## Screening crystals that contain arsenic by their phonon-limited electron mobility at 300 K

Here is our question. Which of 11 crystals that contain arsenic has a phonon-limited electron mobility at 300 K of 1473 cm²/(V s), within 100 cm²/(V s)? We calculate the phonon-limited electron mobility at 300 K for one candidate at a time, using r2SCAN in VASP 6.6.1. The mobility also draws on other calculations: HSE06 bands from VASP, and GGA electron–phonon couplings from Quantum ESPRESSO. The next table shows one known value per candidate. It is the band gap, taken from earlier calculations.

```
candidate   structure  band gap (eV)
ScAsO4           Cmmm            1.4
Ba2AuAs       Heusler            0.8
Al3As2N         I-4m2            0.7
NaLi2As       Heusler            1.7
AlIn2AsP2       I-4m2            1.4
AlGa2InAs4       Amm2            0.8
Al2BAsP2        I-4m2            1.0
InAsO3            R3m            3.4
B3SbAsP          Imm2            0.7
SrMg2As2        P-3m1            1.7
Al2AsP            R3m            1.7
```

Earlier results for crystals that contain arsenic show a trend. Those with a larger band gap mostly have a lower phonon-limited electron mobility at 300 K. We use this to guide our choice.

1. The first candidate is InAsO3. Its phonon-limited electron mobility at 300 K comes out as 59 cm²/(V s).
2. This falls short of the target. Next we look for a smaller band gap. We take NaLi2As, whose band gap is 1.7 eV. It yields 138 cm²/(V s).
3. The value lies below the target. The next candidate should have a smaller band gap. Al2BAsP2 has 1.0 eV, and it gives 421 cm²/(V s).
4. The result is below what we want. We turn to Al3As2N, which has a smaller band gap of 0.7 eV. Its calculation gives 1403 cm²/(V s).

This is the crystal we were looking for. The search stops here.